At which biaxial strain in the (110) plane does the volume per atom of TiN (rock salt) reach 9.63 Å³, within 0.02 Å³? Runs with MEAM in LAMMPS 22 Jul 2025 answer this. Runs are restricted to -1.5, -0.75, 0, +0.75 and +1.5 %, and the search is confined to these settings.

The search begins at 0 %, with a result of 9.54 Å³.

It is known that stretching a crystal usually gives it more volume. Because the current value is too low, the next run used +0.75 % and obtained 9.64 Å³.

This is within the tolerance. The search is complete after two runs.

Interpolating between the runs places exactly 9.63 Å³ near +0.675 %.